**Searching crystals that contain phosphorus for a target maximum zone-centre phonon frequency without LO shift**

We want a crystal among 11 crystals that contain phosphorus whose maximum zone-centre phonon frequency without LO shift is 676.5 cm⁻¹ to within 20.0 cm⁻¹. Each candidate is calculated separately with PET-OMAD-S in UPET 0.3.1. The following table gives the mean atomic mass, already known, for each candidate.

| candidate | mean atomic mass (u) |
|---|---|
| Zn3AlAs2P (P-6m2) | 58 |
| Ga5AsP4 (Cm) | 55 |
| ZnPbAsP (I2_12_12_1) | 95 |
| Al2GaPN2 (Cm) | 30 |
| KRh2P2 (I4/mmm) | 61 |
| Sb2AsP (P-4m2) | 87 |
| B3P2N (P3m1) | 18 |
| MoP2 (C2/m) | 53 |
| CuGePS (R3m) | 50 |
| Ga2In2Sb3P (P3m1) | 96 |
| AlIn2P3 (P-3m1) | 58 |

Earlier calculations on crystals that contain phosphorus show mean atomic masses and maximum zone-centre phonon frequencies without LO shift mostly moving in opposite directions: a higher mean atomic mass tends to come with a lower maximum zone-centre phonon frequency without LO shift. The search relies on this. The first calculation, for Ga2In2Sb3P, gives a maximum zone-centre phonon frequency without LO shift of 322.6 cm⁻¹. The last result is below the target, so Ga5AsP4 follows, whose mean atomic mass of 55 u is lower. It yields 369.7 cm⁻¹. The result lies below the target. A crystal with a lower mean atomic mass comes next, Al2GaPN2 (30 u), and gives 668.3 cm⁻¹. The result meets the target, so this crystal ends the search.